For WMoSeS3 (single layer), we want a band gap of 1.78 eV (within 0.03 eV) and ask which share of S replaced by Te gives it. Calculations with PBEsol in GPAW were used to find out. The calculations could be done at 0, 33.3, 66.7 and 100 % only.

We started at 66.7 % and got 1.36 eV.

This is lower than we want, and we need a second point to see which way to go. At 33.3 % we get 1.41 eV.

We moved in the right direction, just not far enough. Going on to 0 % gives 1.79 eV.

This meets the target of 1.78 eV within the tolerance, which ends the search.

If we interpolate between our runs, the value would be exactly 1.78 eV at roughly 0.9 %.